**Finding the strain along [1-100] under uniaxial stress that sets the volume per atom of GeSn4Se10 (P-3m1)**

The volume per atom of GeSn4Se10 (P-3m1) should come to 24.87 Å³, give or take 0.01 Å³. We vary the strain along [1-100] under uniaxial stress and compute the volume per atom with PBE+D3(BJ) in GPAW 26.7.0. Calculations exist for -1.2, 0, +1.2 and +2.4 % and for no other settings.

First run: 0 %, giving 24.78 Å³. The current value is too low, and stretching a crystal usually gives it more volume. We therefore try +2.4 % and get 24.95 Å³. A linear estimate from the last two runs points to about +1.3 %. We run the nearest setting, +1.2 %, and get 24.88 Å³. The result meets the tolerance. We stop here.